Among 12 crystals that contain nitrogen, a crystal is sought whose band gap equals 2.767 eV to within 0.100 eV. Candidates are calculated one after the other with SCAN in VASP. All values refer to crystal structures that had been relaxed with PBE in an earlier step.

Prior to the search, the mean atomic mass of each candidate is known. These values are given below.

```json
[
  {"candidate": "SiGeSN2", "structure": "Cm", "mean atomic mass (u)": 32.2},
  {"candidate": "Cd2Cu2N", "structure": "P4/mmm", "mean atomic mass (u)": 73.2},
  {"candidate": "NbMo2N3", "structure": "Immm", "mean atomic mass (u)": 54.5},
  {"candidate": "Y2ScInN4", "structure": "R3m", "mean atomic mass (u)": 49.2},
  {"candidate": "Y2Sc3AlN6", "structure": "Cm", "mean atomic mass (u)": 35.3},
  {"candidate": "HfW3Mo2N6", "structure": "C2/m", "mean atomic mass (u)": 83.8},
  {"candidate": "Mg2SiSnN4", "structure": "I-4", "mean atomic mass (u)": 31.4},
  {"candidate": "GaAlN2", "structure": "Pmc2_1", "mean atomic mass (u)": 31.2},
  {"candidate": "In4As2PN", "structure": "Pm", "mean atomic mass (u)": 81.8},
  {"candidate": "HfSiN2O", "structure": "Cm", "mean atomic mass (u)": 50.1},
  {"candidate": "AgPbN", "structure": "P6_3mc", "mean atomic mass (u)": 109.7},
  {"candidate": "HfTaV2N4", "structure": "P3m1", "mean atomic mass (u)": 64.7}
]
```

For crystals that contain nitrogen, earlier results indicate that the band gap is mostly smaller where the mean atomic mass is higher. The choice of the next candidate follows this. For Y2ScInN4, the first candidate, the calculated band gap is 1.267 eV. Since the value is too low, a candidate with a lower mean atomic mass follows, namely Mg2SiSnN4 with 31.4 u. The calculation gives 2.424 eV. This is too low, so a crystal with a lower mean atomic mass is taken next: GaAlN2, whose mean atomic mass is 31.2 u. It gives 3.284 eV. After three runs, no crystal satisfying the criterion has been found. The results obtained and the rule that directed the search indicate a mean atomic mass in the range from 31.2 u to 31.4 u for the wanted crystal. No candidate that has not yet been tried lies in this range. The nearest value recorded is 2.424 eV, for Mg2SiSnN4.